To find which of 11 sodium vacancies reaches a defect formation energy of 0.73 eV within 0.10 eV, we ran PET-OMat-S calculations in UPET, one candidate at a time.

From earlier calculations we had the following values of outward shift of the neighbours for the candidates.

| candidate | crystal structure | defect | mean outward shift of neighbours (Å) |
|---|---|---|---|
| NaO | P-62m | Na vacancy (site 1 of 2), cell of 35 atoms | 0.1 |
| Na2MnZnSb2 | P-4m2 | Na vacancy, cell of 23 atoms | 0.0 |
| Na2PS3 | C2/m | Na vacancy (site 2 of 2), cell of 35 atoms | 0.0 |
| KNaNbSbO6 | F-43m | Na vacancy, cell of 39 atoms | 0.1 |
| Na2SO4 | Fddd | Na vacancy, cell of 41 atoms | 0.2 |
| NaAgCl2 | P2/m | Na vacancy (site 2 of 2), cell of 23 atoms | 0.1 |
| Na6TlBi | R-3m | Na vacancy (next to 1 Bi, 10 Na and 3 Tl), cell of 31 atoms | -0.2 |
| Na4MnSN2 | P4/mmm | Na vacancy (10-fold site), cell of 31 atoms | -1.2 |
| NaSi2N3 | Cmc2_1 | Na vacancy, cell of 35 atoms | 0.0 |
| NaPt3B | P6/mmm | Na vacancy (14-fold site), cell of 29 atoms | -0.1 |
| Na3P | P6_3/mmc | Na vacancy (9-fold site), cell of 23 atoms | -0.3 |

Earlier results for sodium vacancies showed that those with a larger outward shift of the neighbours mostly have a higher defect formation energy. This guided the choice of candidates.

1. A first calculation for the Na vacancy in NaPt3B gave 1.53 eV.
2. Since the result was too high, we chose the Na vacancy in Na3P, with a smaller outward shift of the neighbours (-0.3 Å). Its result was 0.68 eV.

That matched the target of 0.73 eV, and no further crystals were checked.